### The band gap of crystals of two elements and the search for a target value

Which of 9 crystals of two elements has a band gap of 0.74 eV, within 0.07 eV? To answer this, candidates are calculated one after another with PBEsol+D3(BJ) in Quantum ESPRESSO. The following table gives the known mean atomic mass of each candidate.

\begin{tabular}{lrr}
\hline
candidate & structure & mean atomic mass (u) \\
\hline
Na2Se & antifluorite & 41.7 \\
BP & wurtzite & 20.9 \\
AgH & wurtzite & 54.4 \\
CuI & zinc blende & 95.2 \\
AgBr & rock salt & 93.9 \\
BAs & wurtzite & 42.9 \\
BN & wurtzite & 12.4 \\
Sb2Te3 & R-3m & 125.3 \\
AlP & zinc blende & 29.0 \\
\hline
\end{tabular}

Earlier results for crystals of two elements show that those with a higher mean atomic mass mostly have a smaller band gap. This was used to guide the choice of the next candidate.

1. BAs is calculated first, with a result of 0.99 eV.
2. Too high, so a crystal with a higher mean atomic mass is tried: AgBr, at 93.9 u, which gives 0.50 eV.
3. Because this is too low, we move to a lower mean atomic mass and calculate AgH, whose mean atomic mass is 54.4 u. This gives 0.76 eV.

This is within the tolerance, and the search ended after three runs with this crystal.